Among 10 films with (110) faces, one with an ionisation energy of 6.464 eV, within 0.080 eV, is sought. Calculations use HSE06 in VASP 6.6.1, one candidate per run. Structures: relaxed in advance with PBEsol, not with the method used for these values.

Candidate band gaps from earlier calculations are tabulated below.

```
candidate     crystal structure                    film  band gap (eV)
CdTe(110)           zinc blende                  11.6 Å            2.1
PbSe(110)             rock salt                   8.6 Å            1.6
RbI(110)              CsCl type                  12.3 Å            4.2
AgCl(110)             rock salt                  15.4 Å            2.4
GeS2(110)                 I-42d                   9.8 Å            3.1
Zn2SO(110)               P4/mmm                   9.5 Å            1.9
MoSnO4(110)              I4_1md                   4.7 Å            3.8
CsCl(110)             rock salt                   4.9 Å            5.5
BeSe(110)           zinc blende                   7.3 Å            3.5
Al2SbAs(110)                  –  8 Å, Sb at the surface            1.2
```

Within films with (110) faces, earlier results link a larger band gap to a higher ionisation energy in most cases. The selection relies on this.

The search starts with Al2SbAs(110), which gives 5.193 eV.

To raise the value, a crystal with a larger band gap is taken: GeS2(110), at 3.1 eV. Its result is 7.378 eV.

A straight line through the last two results places the target at a band gap of about 2.3 eV. Of the remaining candidates, AgCl(110) is nearest, at 2.4 eV, and gives 6.491 eV.

This crystal meets the target of 6.464 eV within tolerance. The search ends after three runs.